## Density of Au4GePbP4 (Amm2) as a function of biaxial strain in the (010) plane

The biaxial strain in the (010) plane at which the density of Au4GePbP4 (Amm2) reaches 9.185 g/cm³, within 0.010 g/cm³, is sought by calculations with PBE in VASP. Runs are possible only at the following settings: 0, +0.75, +1.5 and +2.25 %.

At 0 %, a value of 9.457 g/cm³ is obtained in the first run. The value obtained so far is too high. Since stretching a crystal usually lowers its density, +1.5 % was run next, and 9.271 g/cm³ was obtained. From a straight line through the two most recent results, the target is expected near +2.19 %. At +2.25 %, the closest available setting, 9.178 g/cm³ is obtained. The target of 9.185 g/cm³ is thereby met within the tolerance. No further runs are needed.

All runs are reported below in the sequence in which they were performed.

| strain (%) | density (g/cm³) |
|---|---|
| 0 | 9.457 |
| 1.5 | 9.271 |
| 2.25 | 9.178 |